We want to find the share of Sb replaced by As at which InSb (I-4m2) has a density of 7.08 g/cm³, give or take 0.01 g/cm³. The runs use PET-MAD-S 1.6 in UPET. The settings available for a run are 0, 25, 50, 75 and 100 %, and nothing in between.

The first run, at 25 %, gives 7.10 g/cm³. This is too high. To find out which way the value moves, we make a second run at 0 % and get 7.13 g/cm³.

A straight line through the last two runs reaches the target at about 42 %. The nearest available setting is 50 %, which gives 7.07 g/cm³. This meets the target within the tolerance. The search took three runs in total.